# Pressure required for a given density of Nb4VC5 (R-3m)

The aim is to find the pressure at which Nb4VC5 (R-3m) has a density of 7.67 g/cm³, within 0.01 g/cm³. The density is calculated with PBEsol in VASP. The available settings are restricted to 0, 2, 4 and 6 GPa.

A first calculation at 0 GPa gives 7.58 g/cm³. So far the result is too low. It is known that pressure raises the density. The next setting is therefore 4 GPa, and it yields 7.68 g/cm³. With this result inside the tolerance of the target, the search is complete. Interpolation between the runs places an exact value of 7.67 g/cm³ at about 3.60 GPa.